We set out to find which thickness of a film with (110) faces gives BeO (P4_2/mnm) an electron affinity of 1.688 eV, within 0.010 eV, by calculating with PBEsol in the unnamed plane-wave code. Any answer has to come from a short list, since runs are available at 4.9, 8.2, 11.4 and 14.7 Å and nowhere in between.

The opening run is made at 8.2 Å and returns 1.761 eV. The result lies above the target. To learn which way to move, we need a second point, so the next run is at 4.9 Å. It comes out at 2.160 eV.

Since the result moved the wrong way, 14.7 Å, on the opposite side, comes next, with 1.689 eV. The result is within the tolerance, so the search finishes after three runs.